## Which pressure brings La2AlRuO6 (P4/mmm) to the target mean nearest-neighbour distance?

The aim is to find the pressure at which La2AlRuO6 (P4/mmm) reaches a mean nearest-neighbour distance of 2.064 Å, to within 0.003 Å. We use PET-OMAD-S calculations, run in UPET 0.3.1. We can only run the calculation at 0, 4, 8, 12 and 16 GPa.

The first run, at 4 GPa, gives 2.050 Å.

So far the result is too low. We know that pressure usually brings the atoms closer together, and that points the search toward 0 GPa. The run with 0 GPa gave 2.063 Å. That falls within the tolerance, which finishes the search after two runs.